Volume per atom of Si3Sn (P3m1) as a function of strain along [1-100] under uniaxial stress

Calculations with LDA in CP2K are used to find a suitable strain along [1-100] under uniaxial stress for Si3Sn (P3m1). The target is a volume per atom of 22.704 Å³. The tolerance is 0.020 Å³. The available settings are limited to 0, +1.2, +2.4 and +3.6 %.

At 0 %, the first run gives 22.561 Å³. The current value is too low. It is known that stretching a crystal usually gives it more volume. The search therefore moves to +2.4 %, which gives 22.884 Å³. The last two results define a straight line. This line meets the target at about +1.1 %. The next run uses the nearest setting, +1.2 %, and gives 22.713 Å³. This meets the tolerance. The workflow ends the search.